## Finding the share of Si replaced by Cu at which CoSi2 (fluorite) reaches a target volume per atom

At which share of Si replaced by Cu does the volume per atom of CoSi2 (fluorite) come to 14.620 Å³, within 0.080 Å³? Calculations with MACE-MPA-0, run in MACE 0.3.16, are used to settle this. Calculations are limited to a fixed set of settings, namely 0, 12.5, 62.5, 87.5 and 100 %.

The search begins at 0 %, where the calculation gives 12.966 Å³. With the starting setting at the edge of what is available and its result below the target, the search can only proceed in one direction. It moves to 12.5 %, where the calculation returns 12.980 Å³.

The direction of the last step was right but its size was too small, so 87.5 % is tried next and gives 14.158 Å³. Continuing in the same direction, which proved correct but insufficient, the run at 100 % yields 14.620 Å³. The value is close enough to the target, and the workflow ends the search at this point.